**Finding the biaxial strain in its plane that gives Bi5SbTe9 (single layer) the wanted electron affinity**

For Bi5SbTe9 (single layer), I'm looking for the biaxial strain in its plane that gives an electron affinity of 4.363 eV ± 0.020 eV, using r2SCAN+rVV10 in VASP. Before these calculations, the structures had been relaxed with PBEsol. The runs are limited to the following settings: -1, -0.5, 0, +0.5 and +1 %.

First run at 0 %: 4.281 eV.

The value is below the target, but one run says nothing about the slope. A second run at +0.5 % gives 4.367 eV.

That is within the tolerance, so the search stops here.

If one wanted exactly 4.363 eV, interpolation points to about +0.477 %.